## Selection of a candidate from crystals that contain niobium on the basis of shear modulus

This section describes a search among 16 crystals that contain niobium for a shear modulus of 151.4 GPa (tolerance 4.0 GPa). Candidates were calculated sequentially with PET-OMAD-S in UPET 0.3.1.

The following table lists, for each candidate, the volume per atom established in earlier calculations.

| candidate | structure | volume per atom (Å³) |
|---|---|---|
| Ta2Nb3P5 | Amm2 | 15.500 |
| TiNbAlC | P-6m2 | 13.919 |
| Ti2Nb2MoN5 | Cm | 9.924 |
| TaNbC2 | P-4m2 | 13.812 |
| Hf2Nb3N5 | R-3m | 10.822 |
| HfNb2Si3 | Cmmm | 16.034 |
| Ti2Nb2CN3 | P4mm | 10.108 |
| Hf3NbAlSi3 | Pm | 16.754 |
| TiNb2Ru3 | P4/mmm | 14.989 |
| HfTaNb2N4 | P2/m | 10.687 |
| TiNbSiGe | Pmmm | 15.536 |
| NbP | rock salt | 15.923 |
| HfNb3CN3 | Pm-3m | 10.823 |
| TaNb2WO8 | P-1 | 11.496 |
| Ta2NbWO8 | P-1 | 11.500 |
| MgNb3 | Pm-3n | 17.749 |

Earlier results for crystals that contain niobium show that those with a larger volume per atom mostly have a lower shear modulus, and this trend was used to guide the choice of candidates.

The first calculation, for HfNb2Si3, yields a shear modulus of 54.5 GPa. As the result falls short of the target, we turned to Ti2Nb2CN3, whose volume per atom is smaller (10.108 Å³). The calculated value is 160.1 GPa. Joining the last two points by a straight line suggests a volume per atom of roughly 10.596 Å³. We therefore calculated HfTaNb2N4 (10.687 Å³), the closest of those left, obtaining 156.2 GPa. A linear estimate from the two most recent results places the target near a volume per atom of 11.400 Å³. The nearest remaining candidate is TaNb2WO8, with 11.496 Å³, which yields 104.5 GPa. From the last two results, a linear estimate gives a volume per atom of approximately 10.762 Å³. Among the candidates not yet calculated, Hf2Nb3N5 (10.822 Å³) is nearest, and its value is 150.1 GPa. This is the crystal sought, identified after five runs.